The density of ZnGeN2 (R3m) was to be brought to 6.15 g/cm³, within 0.02 g/cm³, by choice of the pressure. The runs used PBEsol in VASP. The set of settings was fixed in advance at 0, 5, 10 and 15 GPa, so runs could be made at these values only.

At 10 GPa, the first run gave 6.31 g/cm³. Because pressure raises the density and the value so far was too high, the setting 0 GPa was tried next. It gave 5.98 g/cm³.

The last two runs, joined by a straight line, met the target near 5.2 GPa. The next run used 5 GPa, as near as was available, and gave 6.16 g/cm³. The value lay within the tolerance, which ended the search.

Each run described above appears below, in the order in which it was made.

| pressure (GPa) | density (g/cm³) |
|---|---|
| 10 | 6.31 |
| 0 | 5.98 |
| 5 | 6.16 |